Target: an effective hole mass of 1.52 mₑ ± 0.08 mₑ, sought among 13 crystals that contain calcium. Each candidate is a separate r2SCAN calculation in the unnamed code. Earlier calculations give the following values of minimum direct gap for the candidates:

| candidate | minimum direct gap (eV) |
|---|---|
| CaLa2SiO6 (R-3) | 4.780 |
| SrCaCd4As4 (C2/m) | 0.695 |
| CaGaAsO (P6_3mc) | 2.203 |
| BaCaTi2O6 (R3m) | 2.767 |
| CaTi2PbSeO5 (Amm2) | 1.456 |
| SrCaO2 (P-3m1) | 3.832 |
| SrCaSb (I4/mmm) | 0.394 |
| Ca3PbF8 (P4/mmm) | 5.028 |
| CaZnBiF (P4/nmm) | 0.537 |
| Ca3PbF8 (Pm-3m) | 6.088 |
| Ca3GeSe4 (Pmmm) | 1.624 |
| SrCaTi2O6 (Amm2) | 2.835 |
| SrCaZr2O6 (Cmmm) | 3.921 |

Among crystals that contain calcium, a larger minimum direct gap has mostly gone with a larger effective hole mass in earlier results. The search used this as a guide. The search begins with CaZnBiF, whose effective hole mass comes out at 0.32 mₑ. The value is below the target, so SrCaTi2O6 is chosen for its larger minimum direct gap of 2.835 eV. Its result is 1.24 mₑ. On a linear estimate the target corresponds to a minimum direct gap of about 3.534 eV. Among those left, SrCaO2 lies closest with 3.832 eV. Its result is 0.87 mₑ. SrCaO2 did not follow the expected tendency and moved away from the target, so minimum direct gap is only a partial guide. Further candidates follow. As the result falls short of the target, the next candidate has a larger minimum direct gap. CaLa2SiO6 (4.780 eV) yields 1.51 mₑ. That matches 1.52 mₑ closely enough, so the search stops after four runs.